At what biaxial strain in the (0001) plane does the mean nearest-neighbour distance of Pt3TeSe5 (P3m1) come to 2.5899 Å, within 0.0010 Å? The runs below, done with rev-vdW-DF2 in VASP 6.6.1, answer this. Keep in mind that we can run it at 0, +0.8, +1.6 and +2.4 %, and at no other setting.

The first setting tried was 0 %, and it gave 2.5674 Å. The value so far is too low. Since stretching a crystal usually moves its atoms apart, the next setting belongs on the side that corrects this, so I tried +0.8 %, which gives 2.5745 Å. A linear estimate from the last two runs gives about +2.54 %. The next run was therefore at +2.4 %, the nearest available setting, with a result of 2.5896 Å. That meets the target within the tolerance, so there was no need to go further. In all, the search used three runs.

Here are all the runs described above, in the order I made them.

| strain (%) | mean nearest-neighbour distance (Å) |
|---|---|
| 0 | 2.5674 |
| 0.8 | 2.5745 |
| 2.4 | 2.5896 |